Among 12 crystals of space group Amm2 that contain oxygen, we searched for one with a volume per atom of 10.041 Å³ to within 0.200 Å³. Each candidate was calculated in turn with SevenNet-0 as implemented in SevenNet 0.13.0.

For all candidates, the mean atomic mass is known in advance, as listed below.

```
candidate  mean atomic mass (u)
KHf2BiO6                   70.1
BaCaZr2O6                  45.6
BaSrZn2O4                  52.5
ZrHf2SnO8                  57.9
Li4TaAlO6                  27.6
ScPb2BiO6                  76.4
BaSrTi2O6                  41.7
KLaHf2O6                   63.1
Li8TiGeO8                  16.9
KYCu2O4                    39.9
ZrHfSO3                    58.3
NaLiTa2O6                  48.8
```

For crystals of space group Amm2 that contain oxygen, earlier results indicate that the volume per atom is mostly larger where the mean atomic mass is higher. The choice of candidates follows this trend.

KHf2BiO6 was calculated first and gave a volume per atom of 14.444 Å³. To lower the result, the next candidate needed a lower mean atomic mass. Li4TaAlO6, with 27.6 u, gave 10.916 Å³. From the last two results, a linear estimate puts the target at a mean atomic mass of roughly 17.1 u. Among those left, Li8TiGeO8 is nearest with 16.9 u. It yielded 10.141 Å³. It is therefore the crystal that was looked for. The search required three runs.